### On the pressure required for a given minimum direct gap of ZrSiC2 (Cm)

At what pressure does the minimum direct gap of ZrSiC2 (Cm) reach 0.326 eV, to within 0.004 eV? This question is addressed here by calculations with optB86b-vdW in VASP. The crystal structures had been relaxed beforehand with PBE. The set of settings at which calculations were possible is limited to 0, 1.5, 3 and 6 GPa.

The first calculation, at 6 GPa, gives 0.258 eV. A value that is too low at an extreme setting leaves only one direction open. Accordingly, 3 GPa was examined next, and it gave 0.301 eV. A straight line through the last two results reaches the target at about 1.3 GPa. The nearest available setting is 1.5 GPa, which gives 0.324 eV. With this result inside the tolerance, the search is complete after three runs.